Which pressure brings the transverse speed of sound of KYS2 (R-3m) to 3.30 km/s, within 0.01 km/s, was established by successive PBEsol calculations with Quantum ESPRESSO. Only the settings 0, 2, 4 and 6 GPa can be examined, as the runs are restricted to these values.

At 0 GPa, the initial run yields 3.08 km/s. With the first run placed at one end of the range of settings and its result too low, the remaining candidates all lay on one side, and the following run, at 2 GPa, gave 3.17 km/s. Drawing a straight line through the last two points suggests a setting of about 4.9 GPa. The calculation at 4 GPa, the nearest possible value, gives 3.24 km/s. According to a linear estimate from the last two runs, the target lies near 5.7 GPa. At 6 GPa, the nearest setting available, the calculation yields 3.30 km/s. That result falls within the tolerance, which brought the search to an end.